Using PBE in CP2K, we calculate the density of states near the Fermi level of 12 films with (100) faces one after the other until one reaches 0.68 states/eV per atom within 0.03 states/eV per atom.

The table below lists the mean nearest-neighbour distance for every candidate, taken from earlier calculations.

```
candidate      crystal structure                     film  mean nearest-neighbour distance (Å)
TiPt(100)                      –   9 Å, Pt at the surface                               2.6802
Nb3B2(100)                P4/mbm                    6.2 Å                               2.1328
PdIrGe(100)               P4/nmm                    5.8 Å                               2.4959
ZrGa3(100)                I4/mmm                    3.9 Å                               2.6689
WSi2(100)                 I4/mmm                    6.5 Å                               2.5540
TaV(100)                    Cmmm                    6.4 Å                               2.6130
NiPtSi2(100)              Pmn2_1                    7.0 Å                               2.3290
AlPd4Si3(100)                  –  11 Å, Al at the surface                               2.4484
TaNb2W3(100)                   –  10 Å, Ta at the surface                               2.7091
NiAs2(100)                  Pnnm                    9.3 Å                               2.3217
Ti3AlSi2(100)                  –  10 Å, Al at the surface                               2.4790
Nb2WMo2(100)                   –   13 Å, W at the surface                               2.6595
```

For films with (100) faces, previous results indicate that mean nearest-neighbour distance and density of states near the Fermi level mostly rise together, so that a larger mean nearest-neighbour distance points to a higher density of states near the Fermi level. This serves as a guide in the search.

We begin with NiPtSi2(100), which gives 0.44 states/eV per atom.

Too low a value calls for a larger mean nearest-neighbour distance. With 2.4484 Å, AlPd4Si3(100) fits, and its calculation yields 0.47 states/eV per atom.

This result is too low, so we turn to a crystal with a larger mean nearest-neighbour distance: WSi2(100), whose mean nearest-neighbour distance is 2.5540 Å. It gives 0.70 states/eV per atom.

With this crystal the search reaches its goal. It takes three runs in all.